Using SevenNet-l3i5 in SevenNet 0.13.0, we calculate the Young's modulus of 16 crystals that contain sodium one at a time until one comes to 18.7 GPa, within 4.0 GPa. From earlier calculations, the candidates have these values of formation energy:

```
candidate,structure,formation energy (eV/atom)
Na3LiB4O8,P1,-2.268
NaLi4F5,I4/mmm,-2.891
Na4ZnTe2Cl2,I4/mmm,-1.077
Na4SiGeS5O,Cm,-1.126
NaMn2InS4,I-42m,-0.718
Na3AsS4,P-43m,-0.743
Na6ZnAlSn,Cm,-0.048
KNaNb2O6,R3m,-2.423
NaLaTi2O6,P4/mmm,-3.042
NaAu7O4,C2/m,-0.223
Na3CaLuSe4,P-43m,-1.250
Na3CaYSe4,P-43m,-1.280
Na4IrRuO6,C2,-1.257
NaCl,rock salt,-1.846
Na3AsSe3,R3c,-0.814
NaBeAs,P6_3/mmc,-0.406
```

We choose with a rule drawn from earlier results for crystals that contain sodium: a higher formation energy mostly means a lower Young's modulus.

For the first candidate, Na3CaYSe4, the calculation gives 30.4 GPa. Too high. The next candidate, Na4SiGeS5O, has a higher formation energy (−1.126 eV/atom) and gives 27.9 GPa. That is too high, so next we take a crystal with a higher formation energy: Na4ZnTe2Cl2, whose formation energy is −1.077 eV/atom. It gives 25.6 GPa. The result lies above the target. We therefore move to Na3AsSe3, with a higher formation energy of −0.814 eV/atom, and obtain 16.5 GPa. That matches 18.7 GPa within the tolerance, so this crystal is the one sought, found after four runs.